CuAg4AuSn4 (Pm): biaxial strain in the (001) plane required for a target strain normal to the plane

For CuAg4AuSn4 (Pm), the biaxial strain in the (001) plane giving a strain normal to the plane of 3.46 % within 0.30 % is located with PBEsol calculations in VASP 6.6.1. Computations were restricted to -2, -1, +1 and +2 %.

We start at +2 %, which gives −2.64 %.

The result is too low. It is known that a crystal that is stretched in a plane usually gets thinner across it, which points to +1 %. The run at +1 % gives −1.31 %.

A straight line through the last two runs reaches the target at about −2.6 %. The nearest available setting, −2 %, gives 3.26 %.

The target of 3.46 % is thus met within tolerance, after three runs.

For reference, the complete sequence of runs is tabulated below.

| strain (%) | normal strain (%) |
|---|---|
| 2 | −2.64 |
| 1 | −1.31 |
| −2 | 3.26 |